Finding the biaxial strain in the (0001) plane at which CdSe (wurtzite) reaches a target density

Using PBEsol in VASP 6.6.1, we search for the biaxial strain in the (0001) plane at which the density of CdSe (wurtzite) equals 5.67 g/cm³ to within 0.01 g/cm³. We should keep in mind that runs are possible only at -0.75, 0, +0.75 and +1.5 %.

At +1.5 %, the first calculation gives a value of 5.54 g/cm³.

To correct a value that is too low, we use the fact that stretching a crystal usually lowers its density. It points to 0 % as the next setting, for which we find 5.62 g/cm³.

If we draw a straight line through the last two results, it meets the target at roughly -0.94 %. We therefore run at -0.75 %, the closest setting available, and obtain 5.67 g/cm³.

This meets the target of 5.67 g/cm³ within the tolerance, which brings the search to an end.